## Searching crystals that contain carbon for a target elastic constant C11

Which of these 13 crystals that contain carbon comes to an elastic constant C11 of 468 GPa, within 9 GPa? Each is calculated in turn with r2SCAN using the unnamed code. Earlier calculations give the formation energy of each candidate:

| candidate | structure | formation energy (eV/atom) |
|---|---|---|
| TaVC2 | P-3m1 | −0.3306 |
| Si2SnC | P31m | 0.3417 |
| NbAlWC | P-6m2 | −0.3271 |
| Hf2TiCN2 | P3m1 | −1.6594 |
| ThAl4C4 | I4/m | −0.3888 |
| HfTiCO | P4/mmm | −1.8094 |
| HfTiC2 | P4/nmm | −1.0393 |
| NbAlC2 | P3m1 | −0.1350 |
| ZrTiC2 | P4/mmm | −0.9526 |
| Zr2Mo2CN | I-4m2 | −0.5347 |
| Nb3AlC2 | P6_3/mmc | −0.6818 |
| ZrAl2W3C2 | P3m1 | −0.2079 |
| Zr3HfAl2C2 | P3m1 | −0.7827 |

For crystals that contain carbon, previous calculations show a trend: as the formation energy rises, the elastic constant C11 mostly falls. A higher formation energy therefore suggests a lower elastic constant C11. The first candidate is NbAlC2, with an elastic constant C11 of 310 GPa. Too low. The next candidate should have a lower formation energy, so we take HfTiC2 (−1.0393 eV/atom). Its result is 498 GPa. The last two results, joined by a straight line, reach the target at a formation energy of about −0.8950 eV/atom. Next comes ZrTiC2, the closest left at −0.9526 eV/atom, which gives 468 GPa. This result lies within the tolerance, which identifies the crystal being searched for.